The question is which biaxial strain in the (111) plane brings the volume per atom of MgO (rock salt) to 9.459 Å³, with a tolerance of 0.030 Å³. It is answered with PBE calculations in VASP 6.6.1. Results can be obtained for -1.6, -0.8, 0, +0.8 and +1.6 %, and for no setting in between or beyond.

The initial run is at 0 %. It gives 9.575 Å³. So far the result is too high. It is known that stretching a crystal usually gives it more volume. This points to -0.8 % as the next setting, and it gives 9.447 Å³. This meets the target within the tolerance. The search ends after two runs. An interpolation between the runs puts the exact value of 9.459 Å³ at about -0.725 %.